Adjusting the share of Ni replaced by Fe to obtain a given lattice parameter c in NiGe (Pnma)

At which share of Ni replaced by Fe does the lattice parameter c of NiGe (Pnma) come to 5.738 Å, within 0.009 Å? I answered this with calculations using PBEsol in the unnamed code. Only 0, 6.25, 12.5 and 25 % can be used as settings.

The first run, at 6.25 %, gives 5.780 Å. This is above the target, and a single run does not show which way to go, so I made a second run at 25 %. It gives 5.905 Å. That moved the result away from the target, so the next run was on the other side, at 0 %. It yields 5.734 Å. This is within the tolerance of the target, so I stopped the search here. An interpolation between the runs places exactly 5.738 Å at about 0.54 %.